Using PBE in GPAW 26.7.0 with local orbitals, the band gap is calculated for candidates from 13 crystals that contain germanium in turn until one lies within 0.10 eV of 1.27 eV. All structures had previously been relaxed with PBEsol.

Each candidate's mean atomic mass is known beforehand and is given in the table below.

```json
[
  {"candidate": "Si3GeC2", "structure": "Cm", "mean atomic mass (u)": 30.15},
  {"candidate": "Ge2SiN4", "structure": "Pm", "mean atomic mass (u)": 32.77},
  {"candidate": "TiCo6SiGe5", "structure": "P6mm", "mean atomic mass (u)": 60.98},
  {"candidate": "ZrGeO4", "structure": "Cmmm", "mean atomic mass (u)": 37.98},
  {"candidate": "Si4GeSn", "structure": "P-1", "mean atomic mass (u)": 50.61},
  {"candidate": "MgZnGe2Te6", "structure": "Pm", "mean atomic mass (u)": 100.05},
  {"candidate": "Ge3Sn", "structure": "C2/m", "mean atomic mass (u)": 84.15},
  {"candidate": "MgGeTe3", "structure": "Pm", "mean atomic mass (u)": 95.95},
  {"candidate": "Si2GeC", "structure": "P3m1", "mean atomic mass (u)": 35.20},
  {"candidate": "Li4GeO4", "structure": "P-1", "mean atomic mass (u)": 18.27},
  {"candidate": "Ge2Sb2Te3Se2", "structure": "Cm", "mean atomic mass (u)": 103.28},
  {"candidate": "Ge2TeSe", "structure": "R-3m", "mean atomic mass (u)": 87.96},
  {"candidate": "GeO2", "structure": "P4_12_12", "mean atomic mass (u)": 34.88}
]
```

The candidates are crystals that contain germanium. For such crystals that contain germanium, earlier results link a higher mean atomic mass with a smaller band gap in most cases. The choice relies on this link.

1. Starting with MgGeTe3, the result is 0.19 eV.
2. The value falls short of the target, so the search moves to a lower mean atomic mass. Ge3Sn, at 84.15 u, gives 0.00 eV.
3. Contrary to the expected trend, Ge3Sn moved the value away from the target. The mean atomic mass is therefore not the only factor, and the search goes on. Since the value is below the target, a crystal with a lower mean atomic mass is chosen next. This is TiCo6SiGe5 (60.98 u), which gives 0.00 eV.
4. To bring the value up, GeO2 is calculated next, with a lower mean atomic mass of 34.88 u. It yields 3.44 eV.
5. On a linear estimate, the target corresponds to a mean atomic mass of about 51.34 u. Among the candidates not yet tried, Si4GeSn is closest with 50.61 u. Its result is 0.52 eV.
6. Joining the two most recent results by a straight line indicates a mean atomic mass of about 46.57 u. Among those left, ZrGeO4 (37.98 u) lies nearest and gives 1.21 eV.

The result matches the target of 1.27 eV within the tolerance, so this crystal is the one sought.